## Selecting from point defects in crystals that contain sulfur by defect formation energy

The question is which of 9 point defects in crystals that contain sulfur has a defect formation energy of 2.74 eV to within 0.20 eV. The defect formation energy is obtained candidate by candidate from PBE+D3(BJ) calculations in Quantum ESPRESSO 7.5.

From earlier calculations, the outward shift of the neighbours of each candidate is already known, and the values are listed below.

```
candidate,crystal structure,defect,mean outward shift of neighbours (Å)
GeSnS4,P3m1,"Sn-on-Ge antisite, cell of 24 atoms",0.10
In4Se3S,P3m1,"In vacancy (site 2 of 4), cell of 31 atoms",-0.75
SnS2,CdI2 type,"Sn vacancy, −1.2% biaxial strain in the (0001) plane, cell of 26 atoms",-0.04
GaInS2,R3m,"In vacancy, cell of 27 atoms",-0.46
AlPS4,P222,"P vacancy (site 1 of 2), cell of 23 atoms",-0.31
GaIn3Se3S,P3m1,"Se vacancy (site 1 of 3), cell of 31 atoms",-0.28
Al4TeSe2S,P3m1,"Se vacancy (site 1 of 2), cell of 31 atoms",-0.23
In2SeS,P3m1,"S-on-Se antisite (site 2 of 2), cell of 32 atoms",-0.03
BiSCl,Pnma,"S-on-Cl antisite, cell of 24 atoms",-0.04
```

Among point defects in crystals that contain sulfur, a larger outward shift of the neighbours has mostly gone together with a lower defect formation energy in earlier results. This trend, which we apply only within point defects in crystals that contain sulfur, guides our choice.

The first candidate is the S-on-Se antisite in In2SeS, whose defect formation energy comes out at -0.26 eV. The value is too low. A smaller outward shift of the neighbours should help, so we take the In vacancy in GaInS2, whose outward shift of the neighbours is -0.46 Å, and obtain 2.63 eV. With 2.63 eV, the In vacancy in GaInS2 meets the target of 2.74 eV, and the search ends after two runs.